## Finding the biaxial strain in the (11-20) plane that gives Zn2SiSnO6 (R3) the wanted volume per atom

Which biaxial strain in the (11-20) plane gives Zn2SiSnO6 (R3) a volume per atom of 9.794 Å³, within 0.020 Å³? Calculations with LDA in SIESTA settle this. We can run the calculations only at 0, +1, +2 and +3 %.

The first run, at +2 %, gives 9.912 Å³. With the value too high, we turn to 0 %, because stretching a crystal usually gives it more volume. This run gives 9.682 Å³. From the last two runs, a linear estimate gives about +1.0 %. The nearest setting we can use is +1 %, and it gives 9.797 Å³. This meets the target of 9.794 Å³ within the tolerance, which ends the search after three runs.